# Choosing the pressure that gives GaIn3Pt2 (P-4m2) its target mean nearest-neighbour distance

Which pressure gives GaIn3Pt2 (P-4m2) a mean nearest-neighbour distance of 2.7292 Å, within 0.0020 Å? Runs with revPBE in SIESTA 5.4.2 settle this. The runs are restricted to 0, 1.5, 3 and 4.5 GPa, and no other settings are available.

We start at 0 GPa and obtain 2.7745 Å. So far the result is too high, and pressure usually brings the atoms closer together. This points to 3 GPa, where we obtain 2.7438 Å. A straight line through the two latest results meets the target near 4.4 GPa, so the next run is at 4.5 GPa: 2.7298 Å. That lies within the tolerance, and the search is complete after three runs.